Target: a formation energy of −0.919 eV/atom, within 0.100 eV/atom. Candidates: 12 crystals of 5 elements. Each is calculated in turn with PBEsol, using VASP 6.6.1. Earlier calculations give the volume per atom of each candidate:

```
candidate	volume per atom (Å³)
Sr3Zn6Sb3AsP2 (P31m)	23.5
YSc3AlInP6 (Pmm2)	19.1
GaAuHg2Se3S (Cm)	25.4
Sc2Al2GaInN6 (P1)	10.3
ScTaVAlO8 (I-4)	10.0
Zr2Si2GeSnN8 (Pm)	13.7
LaY3Si6N8O6 (Cm)	12.0
MgTiZnSnO6 (R3)	10.9
Sc3Ta3AlGaN2 (Amm2)	15.2
Ba2SrHfTi2O9 (Cmmm)	12.9
LaScFeBiO6 (R3)	12.8
Al2Ga2SbAs2P (Cm)	23.6
```

Earlier results for crystals of 5 elements show that those with a larger volume per atom mostly have a higher formation energy. This guides the choice.

1. LaScFeBiO6 is calculated first and gives −2.429 eV/atom.
2. To raise the result, the next crystal has a larger volume per atom: YSc3AlInP6, 19.1 Å³, giving −0.976 eV/atom.

The search is over: this is the crystal sought. Total: two runs.